# The share of Au replaced by Ag at which MgAu (CsCl type) reaches a target density

We determine the share of Au replaced by Ag at which MgAu (CsCl type) has a density of 7.7 g/cm³. The tolerance is 0.2 g/cm³. Calculations use LDA as implemented in the unnamed code. Calculations are available only at 0, 25, 50, 75 and 100 %.

We begin with 0 %, which gives 11.0 g/cm³.

At the edge of the available range, the first setting gives a value above the target. The search is thus restricted to one side. Setting 50 % is tried next and yields 8.8 g/cm³.

Fitting a straight line to the last two points gives roughly 75 %. The nearest setting we can use is 75 %. It returns 7.6 g/cm³.

The search is complete after three runs, as this result lies within the tolerance.